Matching a wanted defect formation energy among tungsten vacancies

Which of 12 tungsten vacancies has a defect formation energy of 4.72 eV, within 0.10 eV? To answer this, the candidates are calculated one at a time with rev-vdW-DF2 in VASP. Earlier calculations give the outward shift of the neighbours for every candidate. They are listed below.

| candidate | crystal structure | defect | mean outward shift of neighbours (Å) |
|---|---|---|---|
| W4TeSe7 | P3m1 | W vacancy (site 3 of 4), cell of 35 atoms | 0.0 |
| TaWS4 | P-6m2 | W vacancy, cell of 23 atoms | 0.0 |
| W3MoTe8 | P-6m2 | W vacancy (site 2 of 2), cell of 35 atoms | -0.1 |
| W2Mo2Te5Se3 | P3m1 | W vacancy (next to 6 Te), cell of 35 atoms | -0.1 |
| NbW2MoSe8 | Pmm2 | W vacancy (site 2 of 2), cell of 23 atoms | 0.0 |
| NbWTeSe3 | P3m1 | W vacancy, cell of 23 atoms | 0.0 |
| WMoO4 | P-6m2 | W vacancy, +2% biaxial strain in the (0001) plane, cell of 23 atoms | 0.1 |
| NbW2MoS8 | Pmm2 | W vacancy (site 1 of 2), cell of 23 atoms | 0.0 |
| W3MoSe4S4 | Pmm2 | W vacancy (site 1 of 3), cell of 23 atoms | 0.0 |
| WMoTeS3 | P3m1 | W vacancy, cell of 23 atoms | 0.0 |
| NbWS4 | P-6m2 | W vacancy, cell of 23 atoms | 0.0 |
| NbWTe4 | P-6m2 | W vacancy, cell of 23 atoms | -0.1 |

Earlier work on tungsten vacancies gives a rule. A larger outward shift of the neighbours mostly means a higher defect formation energy. The search follows this rule.

The search begins with the W vacancy in W3MoTe8, which gives 2.82 eV. The value is too low. So the search moves to a larger outward shift of the neighbours. The next candidate is the W vacancy in W4TeSe7 (0.0 Å), which gives 4.73 eV. So this crystal meets the target of 4.72 eV. The search stops.